At what thickness of a film with (100) faces does the ionisation energy of Mg2AlAgS4 (I-42m) reach 6.485 eV, to within 0.002 eV? We answer this with r2SCAN calculations in the unnamed code. Since calculations could be done at 5.7, 8.5, 11.3 and 14.2 Å only, the question must be answered among these values.

The first run, at 11.3 Å, gives 6.489 eV. The result lies above the target, and the direction is not yet known, so we add a run at 8.5 Å. It gives 6.484 eV. This lies within the tolerance, so 6.485 eV counts as reached after two runs in total.